### On the strain along [010] under uniaxial stress required for a given mean nearest-neighbour distance of Cd4SeS3 (Amm2)

At what strain along [010] under uniaxial stress does the mean nearest-neighbour distance of Cd4SeS3 (Amm2) reach 2.577 Å, to within 0.001 Å? This question is addressed here by calculations with PBE in VASP. The set of settings at which calculations were possible is limited to -1.5, 0, +1.5 and +3 %.

Calculated at 0 %, the value is 2.582 Å.

The value obtained so far is too high. Since stretching a crystal usually moves its atoms apart, the next run uses −1.5 %, which gives 2.577 Å. The result at −1.5 %, 2.577 Å, satisfies the target, so −1.5 % is taken as the answer.